### Locating a crystal with a chosen mean nearest-neighbour distance among crystals that contain tantalum

We searched 11 crystals that contain tantalum for a mean nearest-neighbour distance of 2.211 Å (within 0.030 Å). The mean nearest-neighbour distance of each candidate was computed in turn with PBE in SIESTA 5.4.2. The mean atomic mass is already known for every candidate and is listed below.

```
candidate	structure	mean atomic mass (u)
Ta2AlAg	Pmmm	124.19
TaW2N3	R32	98.44
TaVCN	P4/mmm	64.48
TaNbO5	I4mm	50.55
Zr2HfTaGe4	Pmmm	104.05
ScTi6Ta	P-6m2	64.14
TaVO5	Cmmm	44.56
TaSbSe4	Cmmm	103.10
Ti2TaCoSi4	Pmmm	55.99
Ba2TaGaO6	P4/mmm	62.13
TaMo3	Cmmm	117.20
```

In earlier results for crystals that contain tantalum, candidates with a higher mean atomic mass mostly also had a larger mean nearest-neighbour distance, so we let the mean atomic mass steer the search. The first candidate is TaVCN, with a mean nearest-neighbour distance of 2.146 Å. To bring the result up, we pick a crystal with a higher mean atomic mass, namely TaSbSe4 (103.10 u), and obtain 2.616 Å. Being above the target, this calls for a candidate with a lower mean atomic mass. TaW2N3, at 98.44 u, gives 2.213 Å. This meets the target of 2.211 Å within the tolerance, so the search ends with this crystal.